We want to find the strain along [0001] under uniaxial stress at which CrSi2 (P6_222) has a maximum zone-centre phonon frequency without LO shift of 493.46 cm⁻¹, give or take 0.80 cm⁻¹. To get there, we run r2SCAN in VASP. The runs are limited to -1, -0.5, 0, +0.5 and +1 %, with nothing in between.

Starting at −1 %, we get 499.36 cm⁻¹. Too high on the first try, and that was at the end of the range, so there is nothing further in that direction. We go to 0 %, which comes out at 491.24 cm⁻¹. If you draw a straight line through the last two points, it reaches the target near −0.27 %. So we go to −0.5 %, the closest available, and get 495.17 cm⁻¹. We end up between −0.5 % and 0 %, two adjacent settings whose results straddle 493.46 cm⁻¹. Neither is close enough. If we pick the nearer, that's −0.5 % at 495.17 cm⁻¹, and a straight line between the two results crosses the target at around −0.28 %.